Which of 11 point defects in crystals that contain lithium has a maximum gap near the Fermi level of 1.52 eV, within 0.20 eV? The maximum gap near the Fermi level is computed one candidate at a time with r2SCAN in the unnamed plane-wave code.

Here are the candidates with their change in volume per atom, taken from earlier calculations:

```
candidate  crystal structure                      defect  change in volume (%)
LiF                rock salt  Zn-doped, cell of 54 atoms                   4.3
Li2CrO4                 Cmcm                       25% V                   0.7
LiLa2FeO6                R-3  Ba-doped, cell of 40 atoms                   1.0
LiNbO2              P6_3/mmc   V-doped, cell of 32 atoms                  −1.7
Li2ScInO4              I-4m2  Zn-doped, cell of 32 atoms                   2.1
Li2PNO2               Cmc2_1  Ge-doped, cell of 36 atoms                   3.1
Li2AlGaO4             C222_1  Cd-doped, cell of 32 atoms                   5.0
LiSiBO4                  I-4  Sn-doped, cell of 35 atoms                  11.0
NaLiNb2O6                 R3   N-doped, cell of 40 atoms                   0.5
LiRuBi2O6             P2_1/c  Sn-doped, cell of 40 atoms                  −0.1
Li2NbBiO6                R-3                      25% Sn                  −0.6
```

Among point defects in crystals that contain lithium, those with a larger change in volume per atom have mostly had a larger maximum gap near the Fermi level in earlier results. That guides which candidate to try.

Starting with Zn-doped Li2ScInO4: 2.95 eV. Since the value is too high, the next candidate is Li2NbBiO6 with 25% Sn, whose change in volume per atom is smaller (−0.6 %). Result: 1.94 eV. Joining the last two results by a straight line, the target falls at a change in volume per atom of about −1.7 %. Next is V-doped LiNbO2, at −1.7 %: 1.46 eV. So this one matches 1.52 eV, and the search ends here.